Determination of the biaxial strain in the (0001) plane at which Ga2Ge3Te6 (R3m) attains a target volume per atom

It was to be determined at which biaxial strain in the (0001) plane the volume per atom of Ga2Ge3Te6 (R3m) comes to 27.725 Å³ within 0.030 Å³. Calculations were performed with VASP 6.6.1 at the rev-vdW-DF2 level. Only the settings 0, +1, +2 and +3 % can be used for the runs.

At 0 %, a value of 27.261 Å³ was obtained in the first run. So far the result is too low. It is known that stretching a crystal usually gives it more volume. Accordingly, +1 % is chosen as the next setting, and 27.495 Å³ is obtained. According to a straight line through the last two runs, the target lies at about +2.0 %. The closest setting available, +2 %, gave 27.736 Å³. The target of 27.725 Å³ is thus met within the tolerance, and the search is ended after three runs.

The complete sequence of runs is given in the following table.

```
strain (%)  volume per atom (Å³)
0                         27.261
1                         27.495
2                         27.736
```